Here 11 crystals of three elements are searched for a minimum direct gap of 1.10 eV, within 0.10 eV, with one candidate at a time calculated by PW91 in FLEUR MaX-R8.1. The structures used here had been relaxed beforehand with PBEsol.

Listed below is the mean atomic mass of every candidate, which is known in advance.

```
candidate                   mean atomic mass (u)
CsCdCl3 (cubic perovskite)                 70.33
SrCd2As2 (P-3m1)                           92.46
TlBiS2 (R-3m)                             119.37
Sc2InN3 (C2/m)                             41.13
K2SnBr6 (Fm-3m)                            75.15
Mg3ZnO4 (Pm-3m)                            25.29
HfGeO4 (P-4m2)                             52.52
TiSiO4 (Cmmm)                              23.32
GaAlN2 (P3m1)                              31.18
Ba3SeO2 (I4/mmm)                           87.16
Ga3SbP2 (I-4m2)                            65.48
```

The choice is guided by earlier results for crystals of three elements: in these, a higher mean atomic mass mostly comes with a smaller minimum direct gap. First comes Mg3ZnO4, with a minimum direct gap of 3.47 eV. Since the result is too high, the next candidate has a higher mean atomic mass. This is SrCd2As2, at 92.46 u, and it gives 0.25 eV. By a linear estimate from the last two results, the target corresponds to a mean atomic mass of about 74.73 u. The closest remaining candidate, K2SnBr6 at 75.15 u, gives 1.10 eV. This ends the search: K2SnBr6 gives 1.10 eV, after three runs.